## Finding a crystal with a target mean nearest-neighbour distance among crystals of three elements

The task is to pick out, from 12 crystals of three elements, one that has a mean nearest-neighbour distance of 2.7109 Å within 0.0400 Å. We calculate the mean nearest-neighbour distance for a single candidate at a time with r2SCAN, run in VASP.

To guide the search, we use the mean atomic mass, which is already known for every candidate and is listed in the following table.

```
candidate,structure,mean atomic mass (u)
Hf4Al3C6,P6_3/mmc,66.7
Cd3HgTe4,R3m,131.0
Rb2SnI6,Fm-3m,116.8
SnPb3Se4,P4/mmm,132.0
CuAgSn,I4/mmm,96.7
Ba4Ti3O10,Cmce,50.2
HfSi5N8,I-4,30.8
GaAsS4,I-4,45.5
Li5TaO5,C2/m,26.9
PtIr5W6,Pmm2,188.3
Pt3IrSi4,Cm,111.2
Ca3Al2Si2,Immm,32.9
```

For crystals of three elements, earlier results suggest that a higher mean atomic mass usually goes together with a larger mean nearest-neighbour distance. This gives us a useful hint about which candidate to try next. We begin with Cd3HgTe4, whose mean nearest-neighbour distance comes out as 2.8419 Å. This is too high, so we next try a crystal with a lower mean atomic mass: Rb2SnI6, whose mean atomic mass is 116.8 u. It gives 3.1573 Å. Contrary to the rule, Rb2SnI6 takes us further from the target. Clearly the mean atomic mass alone does not decide the outcome, so we carry on. Since the result is too high, the next candidate should have a lower mean atomic mass. Hf4Al3C6, at 66.7 u, gives 2.1456 Å. From a linear estimate based on the last two results, the target lies at a mean atomic mass of about 94.7 u. Among those left, CuAgSn is nearest (96.7 u) and gives 2.7123 Å. So this is the crystal we were looking for, with a result close enough to 2.7109 Å. The search took four runs.